Longitudinal speed of sound as a selection criterion for crystals of four elements

Which of 13 crystals of four elements has a longitudinal speed of sound of 5.152 km/s, within 0.200 km/s? The longitudinal speed of sound is calculated for one candidate at a time with r2SCAN in VASP 6.6.1.

The known mean atomic masses of the candidates are as follows.

```
candidate,mean atomic mass (u)
GaBiSO6 (P312),45.20
Rb2KAlF6 (Fm-3m),35.10
AlGaAg2S4 (I-42m),55.09
SiGeSn2O8 (I-4m2),38.84
MgSnPbTe3 (P3m1),122.17
CsGeI2Cl (P4/mmm),98.96
Al3SbAsP (Imm2),51.43
K4NiPdAs4 (C2/m),62.12
K2TaNbO6 (P4/mmm),44.80
Ca6SiGeO2 (Fm-3m),37.32
AlIn2AsP2 (P3m1),65.58
In4BiSbP2 (Pmm2),106.50
Ba2TiPbO6 (Fm-3m),62.57
```

For crystals of four elements, earlier calculations indicate that the longitudinal speed of sound is mostly lower where the mean atomic mass is higher. The selection of candidates follows this trend.

The search begins with SiGeSn2O8, which gives 7.549 km/s. With the result above the target, AlIn2AsP2 follows, having a mean atomic mass of 65.58 u, which is higher. Its result is 5.227 km/s. The result falls within the tolerance of the target, so this is the crystal being sought.